For AlGa2InS6 (Cm), the question is which strain along [010] under uniaxial stress gives a band gap of 1.440 eV within 0.006 eV. It is answered with PBEsol calculations, run in GPAW 26.7.0. For this question the available settings are -1.5, -0.75, 0, +0.75 and +1.5 %. No other values can be computed.

The first run, at −1.5 %, gives 1.524 eV. The first run used a setting at one end of the available range, and its result was too high. Only settings on one side of it remain, so the next run uses 0 %, which gives 1.470 eV. Drawing a straight line through the two latest points puts the target at roughly +0.83 %. At +0.75 %, the nearest available setting, the result is 1.440 eV. Since this falls within the tolerance, the search is complete after three runs.

For reference, all of these runs are collected in the following table in the order they were carried out.

| strain (%) | band gap (eV) |
|---|---|
| −1.5 | 1.524 |
| 0 | 1.470 |
| 0.75 | 1.440 |